## Finding the right volume per atom among crystals of four elements

We looked among 12 crystals of four elements for one whose volume per atom came to 22.673 Å³, within 0.500 Å³, calculating one candidate after another with r2SCAN in the unnamed code. The table gives the mean atomic mass of each candidate, known in advance.

```
candidate	structure	mean atomic mass (u)
TaNbVN3	P-6	61.14
KLaTi2O6	Fm-3m	36.97
BaAlGeF	P4/nmm	63.98
Sc4AlInN6	C2/m	33.81
BaSrTi2O6	Amm2	41.67
KLaNb2O6	P4/mmm	45.98
Sr2YInTe5	Cmc2_1	113.00
Ti2SiGeO8	I-4m2	27.04
Hf2Sn2PI	P4mm	125.38
Ga4B2Sb3As3	P3m1	74.21
Sr2ScNbO6	Fm-3m	40.91
YSc3Pt4Bi4	P-43m	153.33
```

The choice of candidates drew on a pattern seen earlier in crystals of four elements: where the mean atomic mass was higher, the volume per atom was mostly larger as well.

The calculation for KLaTi2O6, the first candidate, gave 11.876 Å³.

The value was too low, pointing to a higher mean atomic mass. The next candidate, Sr2YInTe5 with 113.00 u, gave 34.766 Å³.

The last two points, on a straight line, placed the target at a mean atomic mass of about 72.83 u. Among those left, Ga4B2Sb3As3 with 74.21 u came closest. Its result was 22.687 Å³.

With that result, the search had found its crystal after three runs.